**Strain along [001] under uniaxial stress and the band gap of Ba2TaBiO6 (C2/m)**

We seek the strain along [001] under uniaxial stress at which Ba2TaBiO6 (C2/m) has a band gap of 3.65 eV, within 0.01 eV. The answer comes from evGW0@PBEsol calculations in VASP. A separate relaxation with HSE06 gave the crystal structures used here. Only the settings -0.75, 0, +0.75 and +1.5 % are available for runs.

First, a run at 0 %. It gives 3.61 eV. This lies below the target. To learn which way to go, a second run follows at +1.5 %. It yields 3.51 eV. A straight line through the last two runs reaches the target at about -0.60 %. The nearest available setting is -0.75 %. It gives 3.65 eV. With 3.65 eV at -0.75 %, the target is met. This took three runs.